Of 10 crystals of space group P3m1 that contain molybdenum, one with a density of states near the Fermi level of 0.737 states/eV per atom, within 0.020 states/eV per atom, is sought. Each candidate is calculated in turn with PBEsol in CP2K. Structural relaxation was done separately, with r2SCAN.

The table gives the known mean atomic mass of each candidate.

```
candidate,mean atomic mass (u)
Al4Ni2Ru2Mo,58.2
ZrNb2MoN4,53.6
Nb4MoCN4,53.6
Ta2NbMoP4,84.3
Ru3Mo2,99.0
ZrW2MoN4,76.4
Al4Ir2Ru2Mo,87.8
TiMo2SiC4,39.5
VMo2SiC4,39.9
TaMo2SiC4,56.1
```

For crystals of space group P3m1 that contain molybdenum, earlier results indicate that mean atomic mass and density of states near the Fermi level mostly rise together: a higher mean atomic mass usually means a higher density of states near the Fermi level. The next candidate is picked on this basis.

First, ZrW2MoN4. Result: 0.370 states/eV per atom. Since the last result is too low, the next candidate has a higher mean atomic mass: Ru3Mo2, at 99.0 u, giving 0.908 states/eV per atom. A straight line through the last two results puts the target at a mean atomic mass of about 91.8 u. Nearest among those left: Al4Ir2Ru2Mo (87.8 u), which gives 0.739 states/eV per atom. The result matches the target 0.737 states/eV per atom, so this is the crystal looked for. The search stops after three runs.